At what pressure is the minimum direct gap of Pb3Te2Se (P-3m1) 0.63 eV, to within 0.01 eV? We find out with PBE calculations in VASP. Runs are possible only at 0, 1, 2 and 3 GPa.

The first try uses 0 GPa and yields 0.71 eV. The first run sits at an end of the available range, and its value is too high. This leaves settings on one side only. The next run uses 1 GPa and gives 0.66 eV. A linear estimate places the target at about 1.6 GPa. Since 2 GPa is the nearest available setting, the next run uses it and gives 0.61 eV. The search ends without a match. The target of 0.63 eV lies between the results for 1 GPa and 2 GPa, two neighbouring settings, yet both miss by more than the tolerance. 2 GPa comes closest and gives 0.61 eV. Linear interpolation puts the target at about 1.6 GPa.

In order of execution, the runs are as follows.

```
pressure (GPa),minimum direct gap (eV)
0,0.71
1,0.66
2,0.61
```